The aim is to find the share of Sc replaced by In at which ScN (rock salt) has a Young's modulus of 341.0 GPa, to within 7.0 GPa. Calculations were performed with PBEsol using the unnamed plane-wave code. Calculations are available only at the following settings: 0, 25, 50, 75 and 100 %.

The run at 100 %, the first of the series, gives 262.5 GPa. A value that is too low at the outermost setting leaves only one direction open. This was the outcome of the first run, and the search continued with 75 %, which gave 272.5 GPa. The change was in the correct direction but too small, so the search continues to 50 %, which gives 300.3 GPa. On a straight line through the last two results, the target lies at approximately 13 %. At 25 %, the closest available setting, the value is 341.9 GPa. This value lies within the tolerance of the target, and the search stops after four runs.